**Tuning the mean nearest-neighbour distance of Na6AsPSe8 (P-4) by biaxial strain in the (001) plane**

The mean nearest-neighbour distance of Na6AsPSe8 (P-4) is to be brought to 2.5344 Å, within 0.0007 Å, by choosing the biaxial strain in the (001) plane. The calculations use GPAW 26.7.0 with PBEsol. Calculations can be done at -1.5, -0.75, 0, +0.75 and +1.5 % and at no other setting.

The first run, at 0 %, gives 2.5411 Å. It is known that stretching a crystal usually moves its atoms apart. With the current value too high, the search continues at −0.75 %, which yields 2.5378 Å. A straight line through the last two runs reaches the target at about −1.52 %. The nearest setting available is −1.5 %, which gives 2.5349 Å. With this value the target of 2.5344 Å is met, and no further run is needed.